Control of the mean nearest-neighbour distance of BAs (P6_3/mmc) by biaxial strain in the (0001) plane

At which biaxial strain in the (0001) plane does the mean nearest-neighbour distance of BAs (P6_3/mmc) reach 1.945 Å, within 0.002 Å? We answer this with LDA calculations in CP2K. Calculations are available only at -1, -0.5, 0, +0.5 and +1 %.

We begin at 0 % and obtain 1.927 Å. Because stretching a crystal usually moves its atoms apart, a value that is too low points to +0.5 %. It gives 1.936 Å. A straight line through the last two runs reaches the target at about +1.00 %. The nearest available setting, +1 %, gives 1.946 Å. This is within tolerance of the target, and no further runs are needed.